# Searching crystals that contain gallium for a wanted band gap

The question: which of 14 crystals that contain gallium has a band gap of 1.31 eV, within 0.08 eV? The band gap is calculated with PBEsol in Quantum ESPRESSO 7.5, one candidate at a time. Structure relaxation was done separately, with PBE. The table gives the known mean atomic mass of each candidate:

| candidate | mean atomic mass (u) |
|---|---|
| Al2Ga3P5 (R3m) | 42 |
| Al2GaInSb4 (P-4m2) | 91 |
| YSc3Ga2N6 (Pmm2) | 37 |
| AlGaAsN (P222_1) | 46 |
| AlGaIn2O6 (R3) | 42 |
| Ga2In3P5 (I-4m2) | 64 |
| Al2Ga3In3As8 (P3m1) | 75 |
| GaSbN2 (P-4m2) | 55 |
| GaInO3 (R32) | 47 |
| ScGaIn2O6 (R3) | 44 |
| Al2Ga2AsP3 (Amm2) | 45 |
| GaIn2Sb3 (P3m1) | 111 |
| Ga2InAs3 (Imm2) | 80 |
| ScGaN2 (P-4m2) | 36 |

Earlier results for crystals that contain gallium show a trend. Those with a higher mean atomic mass mostly have a smaller band gap. We use this to guide the choice.

1. The first candidate is Al2GaInSb4. Its band gap comes out as 0.22 eV.
2. The last result is too low. So the next candidate has a lower mean atomic mass: Ga2In3P5, at 64 u. It gives 0.61 eV.
3. Below the target, so we move to a lower mean atomic mass. ScGaIn2O6 (44 u) yields 2.14 eV.
4. Linear estimate from the last two results: mean atomic mass about 55 u. Closest remaining candidate GaSbN2 (55 u) gives 0.00 eV.
5. Drawing a straight line through the last two results gives about 48 u for the mean atomic mass. Of those left, GaInO3 (47 u) is nearest: 1.32 eV.

This crystal is the one sought. The search took five runs.